### Effect of pressure on the lattice parameter a of TaNbN2 (Pmm2), with a target value in view

Using AM05 in VASP 6.6.1, I look for the pressure at which TaNbN2 (Pmm2) reaches a lattice parameter a of 2.8535 Å, within 0.0007 Å. The settings I can compute are limited to 0, 1.5, 3 and 6 GPa.

Starting at 0 GPa, I get 2.8600 Å. Result so far: too high. It is known that pressure usually shortens the lattice parameters, which points to 3 GPa. That run gives 2.8531 Å. This meets the target within the tolerance, which ends the search after two runs.